# Crystals that contain zinc screened for a given elastic constant C12

This page records a search among 10 crystals that contain zinc for an elastic constant C12 of 50.94 GPa, within 2.00 GPa. Each candidate is calculated in turn with Stillinger-Weber in LAMMPS.

The volume per atom of each candidate, known from earlier calculations, is listed in the table below.

```
candidate     structure  volume per atom (Å³)
Zn2Cd2Te2SeS       P3m1                  27.3
ZnHg2Te2S          P3m1                  28.8
Zn3HgTe3S          P3m1                  27.1
Zn3Cd2Te3Se2        R3m                  28.1
Zn5CdSe3S3         P3m1                  22.2
Zn7CdTe2S6         P3m1                  22.7
Zn4TeSeS2           R3m                  22.9
Zn4TeSe2S         P-42m                  23.6
ZnHg4Te4Se          I-4                  31.4
ZnHg2Te3          I-4m2                  31.8
```

For crystals that contain zinc, earlier results indicate that the elastic constant C12 is mostly lower when the volume per atom is larger. This trend was applied when selecting candidates. First, Zn3Cd2Te3Se2 is tried, giving 37.44 GPa. The result is below the target. Zn3HgTe3S, whose volume per atom is smaller (27.1 Å³), is calculated next, and 52.03 GPa is obtained. This crystal is therefore the one that was sought, and the search ends after two runs.